At which biaxial strain in the (0001) plane does the minimum optical phonon frequency of Al2O3 (R-3c) come to 272.0 cm⁻¹, give or take 1.0 cm⁻¹? We answer this with rigid-ion Morse runs in LAMMPS. The available settings are limited to -3, -2, -1 and 0 %, and the answer must be sought among these.

First run at 0 %: 257.1 cm⁻¹.

Since the first run already used an extreme setting and its value was too low, the search can only move one way. -2 % is next and gives 271.9 cm⁻¹. Close enough to 272.0 cm⁻¹, so we're done.